The following runs, performed with PET-OMat-S in UPET 0.3.1, seek the biaxial strain in the (001) plane that brings the density of Cu3Te2 (P4mm) to 7.17 g/cm³, with a tolerance of 0.01 g/cm³. Calculations are available only at the following settings: 0, +1.5, +3 and +4.5 %.

The initial setting is 0 %, and the corresponding result is 7.47 g/cm³. So far the result is too high. It is known that stretching a crystal usually lowers its density. The search therefore moves to +1.5 %, which yields 7.37 g/cm³. The straight line defined by the last two runs meets the target at approximately +4.5 %. The next run is therefore made at +4.5 %, the nearest available setting, giving 7.17 g/cm³. This value meets the target of 7.17 g/cm³ within the tolerance, which concludes the search.